Dependence of the density of FeNiPdPt (Pmmm) on the biaxial strain in the (010) plane and choice of a working point

At which biaxial strain in the (010) plane does the density of FeNiPdPt (Pmmm) reach 12.694 g/cm³, within 0.020 g/cm³? This is answered by calculations with PET-OMat-S in UPET. Within this protocol, a run can be made at each of -1.5, -0.75, 0, +0.75 and +1.5 %, and at no setting outside this list.

Starting at -0.75 %, the result is 12.809 g/cm³. The present result is too high, and stretching a crystal usually lowers its density. This points to 0 % as the next setting. There the value comes out at 12.708 g/cm³. That is within the tolerance, and no further run is needed.